Here we want to know what strain along [001] under uniaxial stress brings the volume per atom of InSe (I4/mcm) to 28.227 Å³, within a tolerance of 0.020 Å³. Each step is a calculation with rev-vdW-DF2 using CP2K 2026.2. In this tutorial, the only settings we can run are -3, -2, -1 and 0 %.

To begin, a run at −3 % yields 27.852 Å³. So far the value is too low. Since stretching a crystal usually gives it more volume, the next setting should lie on the side this points to, so we try −2 %. It gives 27.974 Å³. Using a straight line through the two latest results, the estimate is about +0.1 %. The closest setting we can use is 0 %, and it yields 28.223 Å³. This meets the target of 28.227 Å³: at 0 %, the result is 28.223 Å³, found after three runs in total.